Out of 12 crystals that contain magnesium, we want the one with a band gap of 2.75 eV, within 0.10 eV. Candidates are calculated in turn with G0W0@PBEsol, using VASP 6.6.1. Structure relaxation was done first, with PBEsol, and the values here build on those structures. We already have the mean atomic mass of each candidate, shown below.

```
candidate             mean atomic mass (u)
MgO (P4_2/mnm)                       20.15
Mg4TeSe3 (P3m1)                      57.72
Mg2PCl (R3m)                         28.76
MgCdTe2 (P3m1)                       97.98
MgO (P6_3/mmc)                       20.15
MgZnTeSe (Pmm2)                      74.06
Mg2ZnO3 (I4/mmm)                     27.00
MgCdTe2 (P-4m2)                      97.98
LiMgAlF6 (P312)                      19.14
MgZnO2 (R-3m)                        30.42
LiMgN (half-Heusler)                 15.08
K2MgH4 (I4/mmm)                      15.22
```

Among crystals that contain magnesium, a higher mean atomic mass has mostly gone with a smaller band gap in earlier results. That guides which candidate we try.

1. The first candidate is MgCdTe2 (P3m1), and its band gap comes out as 2.18 eV.
2. Since that is too low, we choose MgZnTeSe, with a lower mean atomic mass of 74.06 u, and obtain 2.25 eV.
3. Below the target, so a lower mean atomic mass is next: Mg4TeSe3 with 57.72 u. Result: 2.91 eV.

After three runs, the picture is this: the rule points to a mean atomic mass somewhere from 57.72 u to 74.06 u, and we have no untried candidate inside that range. The nearest result came from Mg4TeSe3, with 2.91 eV.